# A set Debye temperature sought among crystals of space group P-43m

Of 9 crystals of space group P-43m, one was sought with a Debye temperature of 367 K, within 8 K. The Debye temperature was calculated candidate by candidate, using PET-OMat-S in UPET.

Known from previous calculations, the volume per atom of the candidates was as follows.

<table>
<tr><th>candidate</th><th>volume per atom (Å³)</th></tr>
<tr><td>MgMn3Te4</td><td>32.9</td></tr>
<tr><td>Sn3As4</td><td>29.1</td></tr>
<tr><td>Cd3HgSe4</td><td>30.1</td></tr>
<tr><td>Ti4PdPt3Ge4</td><td>17.8</td></tr>
<tr><td>Sc4Au4GeSn3</td><td>22.5</td></tr>
<tr><td>Li4Ga4SiGe3</td><td>17.7</td></tr>
<tr><td>Si3As4</td><td>22.1</td></tr>
<tr><td>V4Ni4Si3Sn</td><td>14.5</td></tr>
<tr><td>Ge3As4</td><td>24.2</td></tr>
</table>

Among crystals of space group P-43m, a larger volume per atom had mostly gone with a lower Debye temperature in earlier results. The search was steered by this.

The first crystal calculated was Sn3As4, with a result of 245 K. To bring the value up toward the target, a smaller volume per atom was tried: Si3As4, at 22.1 Å³, which gave 365 K. The value fell within the tolerance, so the search ended with this crystal.